# Searching crystals that contain niobium for a given minimum direct gap

Using ABINIT 10.8.3 with G0W0@PBE, the minimum direct gap is calculated for one of 15 crystals that contain niobium after another, until one comes within 0.06 eV of 1.39 eV. All calculations start from structures that had already been relaxed with PBEsol. For every candidate, the mean atomic mass is known in advance. Here it is:

```
candidate	mean atomic mass (u)
NaNbO3 (Pm)	32.8
ScNbO4 (P-4m2)	33.6
YNbO4 (Cmmm)	41.0
KNbO3 (cubic perovskite)	36.0
RbNbO3 (cubic perovskite)	45.3
RbNbO3 (P4mm)	45.3
LaNbO4 (P-4m2)	49.3
NbCoSn (half-Heusler)	90.2
KNbO3 (P4mm)	36.0
YNbO4 (P-4m2)	41.0
NaNbO3 (cubic perovskite)	32.8
LiNbO3 (Amm2)	29.6
NbInO4 (P-4m2)	45.3
NaNbO3 (P4mm)	32.8
KNbO3 (Amm2)	36.0
```

Earlier results for crystals that contain niobium show that those with a higher mean atomic mass mostly have a smaller minimum direct gap, which helps guide the choice.

A first calculation for RbNbO3 (cubic perovskite) yields a minimum direct gap of 2.77 eV. Since the result is above the target, a crystal with a higher mean atomic mass comes next. NbCoSn, at 90.2 u, gives 1.39 eV. That is close enough to 1.39 eV, which makes this the crystal the search was after.